## The minimum direct gap of Ge3Sn5O8 (P4mm) as a function of biaxial strain in the (001) plane: locating the target

We want the biaxial strain in the (001) plane at which the minimum direct gap of Ge3Sn5O8 (P4mm) comes to 0.85 eV, give or take 0.01 eV, and we are finding it with rev-vdW-DF2 in VASP. The available settings are -0.75, 0, +0.75 and +1.5 %, and nothing in between can be run.

At +0.75 %, the starting point, the result is 0.81 eV. Since the value is too low and one run can't show the direction, we checked -0.75 % as well, which gives 0.89 eV. A straight line through the last two runs reaches the target at about 0.00 %. The nearest setting we can use is 0 %, which gives 0.85 eV. That is within the tolerance, so the search ends here after three runs.